# Finding the biaxial strain in its plane that gives Bi2Te3 (single layer) a set ionisation energy

We sought the biaxial strain in its plane at which the ionisation energy of Bi2Te3 (single layer) reached 5.405 eV to within 0.004 eV, using PBE calculations in GPAW. Only the settings -1, -0.5, 0, +0.5 and +1 % were accessible to the calculations.

At 0 %, the first result was 5.430 eV. The value was above the target, and the direction was not yet known, so we tried +0.5 % next. This gave 5.455 eV. A straight line through the last two runs reached the target at about −0.50 %. The nearest available setting was −0.5 %, which gave 5.404 eV. It was within the tolerance, so the search stopped there.

For reference, the table gives every run in the order it was made.

| strain (%) | ionisation energy (eV) |
|---|---|
| 0 | 5.430 |
| 0.5 | 5.455 |
| −0.5 | 5.404 |